For ZnSO4 (F-43m), the question is which pressure gives a band gap of 4.82 eV within 0.03 eV. It is answered with PBEsol+D3 calculations, run in GPAW. All structures used here had first been relaxed with PBEsol. Calculations can be run only at the settings 0, 1.5, 3, 4.5 and 6 GPa, so the answer has to be taken from among these values.

The first run, at 0 GPa, gives 4.47 eV.

The search began at the edge of the available settings, where the result came out too low. This leaves one direction open, and the run with 1.5 GPa gives 4.66 eV.

The last two results, joined by a straight line, reach the target at about 2.8 GPa. A run at 3 GPa, the nearest setting, gives 4.84 eV.

The result lies within the tolerance, and the search stops here.